We run the unnamed code with LDA on GaN (wurtzite) and change the uniaxial strain along z until the pressure lands on -1.1 GPa, within 0.2 GPa. We can only run calculations at +0.6, +1.2, +1.8, +2.4 and +3 %, so those are the settings we have to work with.

The first run, at +1.2 %, gives -2.4 GPa. Right now we are too low. Here the physics helps: stretching a crystal lowers the pressure in it. That points us to +0.6 %, which gives -1.2 GPa. Close enough: the result sits within the tolerance, so the search ends here.